Selecting from point defects in crystals that contain silicon by substitution energy

We have 10 point defects in crystals that contain silicon and want one with a substitution energy of 0.6 eV, within 0.1 eV. The substitution energy is calculated for one candidate at a time, with SevenNet-l3i5 using SevenNet 0.13.0. The table below lists the change in volume per atom of each candidate, taken from earlier calculations.

```
candidate  crystal structure                                                             defect  change in volume (%)
HfSiO4              I4_1/amd                                         As-doped, cell of 36 atoms                   4.0
Co3NiSi8                Pmmm                                         Fe-doped, cell of 24 atoms                  -0.2
Si5SnC6                 P3m1                                          B-doped, cell of 36 atoms                   1.1
Si5Ge3                  P3m1  P-doped, −3% biaxial strain in the (0001) plane, cell of 32 atoms                   0.1
TiTaSi4                 F222                                         Ge-doped, cell of 36 atoms                   0.4
SiGe             zinc blende                                          B-doped, cell of 32 atoms                  -2.7
Si3Ge4Sn               P-43m                                         Ga-doped, cell of 32 atoms                  -1.2
Si5C                    P3m1                                          B-doped, cell of 24 atoms                  -4.5
VSiC2                   P3m1                                         Ga-doped, cell of 36 atoms                   1.1
Si7Sn                  I-42m                                         As-doped, cell of 32 atoms                  -1.5
```

For point defects in crystals that contain silicon, a larger change in volume per atom has mostly gone together with a higher substitution energy in earlier results. We use this to decide which candidate to try.

1. For the first candidate, As-doped HfSiO4, the substitution energy is 8.9 eV.
2. Too high. B-doped SiGe, with a smaller change in volume per atom of -2.7 %, comes next. It yields 0.9 eV.
3. This is too high, so a crystal with a smaller change in volume per atom comes next: B-doped Si5C, with -4.5 %. It gives -0.4 eV.

After three runs, it is worth taking stock. The rule behind the search, together with the values computed so far, places the wanted change in volume per atom between -4.5 % and -2.7 %. None of the candidates left to try has a value in that interval, so the search stops at this point. Of the crystals computed, B-doped SiGe came closest, at 0.9 eV.